Finding the biaxial strain in the (10-10) plane at which PbSb2O6 (P-31m) reaches a target volume per atom

Calculations with PBEsol in the unnamed code were used to determine the biaxial strain in the (10-10) plane at which PbSb2O6 (P-31m) attains a volume per atom of 14.852 Å³, within 0.020 Å³. Only the settings 0, +0.8, +1.6 and +2.4 % are accessible in the present set of runs.

At 0 %, the initial calculation yields 14.694 Å³. At this stage the result was too low. It is known that stretching a crystal usually gives it more volume, so +1.6 % was chosen next, giving 14.989 Å³.

From a straight line through the two most recent points, the target lies at roughly +0.86 %. At +0.8 %, the closest setting available, we obtain 14.841 Å³. No further settings were tried, as this value falls within the tolerance. The search thus required three runs.